# Which of the crystals of space group Pmm2 meets a target maximum zone-centre phonon frequency without LO shift

The aim is to find, among 12 crystals of space group Pmm2, one with a maximum zone-centre phonon frequency without LO shift of 340 cm⁻¹, give or take 20 cm⁻¹. Candidates are calculated one by one with MACE-MPA-0 in MACE. Already known for all candidates is the mean atomic mass, listed below.

\begin{tabular}{lr}
\hline
candidate & mean atomic mass (u) \\
\hline
MnFe2Co4Ni5 & 58.0 \\
BaSrZr2O6 & 50.3 \\
Ni2AgAu & 105.6 \\
Ta2WMoN4 & 87.2 \\
ZrHfTi2Si4 & 59.7 \\
MnFe2CoPd8 & 89.7 \\
Ti2SiC & 34.0 \\
BaCaNb2O6 & 45.9 \\
Zn3AsP & 60.4 \\
Al3BAs2P2 & 37.9 \\
Co6NiPd & 64.8 \\
MnCoPt6 & 160.5 \\
\hline
\end{tabular}

Earlier results for crystals of space group Pmm2 show that those with a higher mean atomic mass mostly have a lower maximum zone-centre phonon frequency without LO shift, which helps guide the choice.

For the first candidate, BaSrZr2O6, the calculated maximum zone-centre phonon frequency without LO shift is 746 cm⁻¹. Too high, so the next pick has a higher mean atomic mass. That is Ni2AgAu, at 105.6 u, and it comes out at 206 cm⁻¹. By a straight line through the two latest points, the target corresponds to a mean atomic mass of about 91.9 u. We pick MnFe2CoPd8, at 89.7 u, and get 208 cm⁻¹. Below target. Next is Co6NiPd, chosen for its lower mean atomic mass (64.8 u), and it gives 281 cm⁻¹. The result is below the target. Moving to a lower mean atomic mass, we try ZrHfTi2Si4 (59.7 u), which gives 350 cm⁻¹. This crystal meets the target, so the search is done.